**Locating the thickness of a film with (100) faces at which Nb2S5 (C2) reaches a set electron affinity**

At which thickness of a film with (100) faces does the electron affinity of Nb2S5 (C2) reach 5.33 eV, within 0.02 eV? We answer this with PBE calculations in VASP. The setting can take the values 7.8, 11.7, 15.6 and 19.5 Å, and runs at intermediate settings are not possible.

We start at 15.6 Å and obtain 5.62 eV.
This is too high, and one run does not show which way to go. A second run at 11.7 Å gives 5.59 eV.
Since the last step fell short, we go on to 7.8 Å, which returns 5.32 eV.
The result is close enough to 5.33 eV, and no further runs are needed.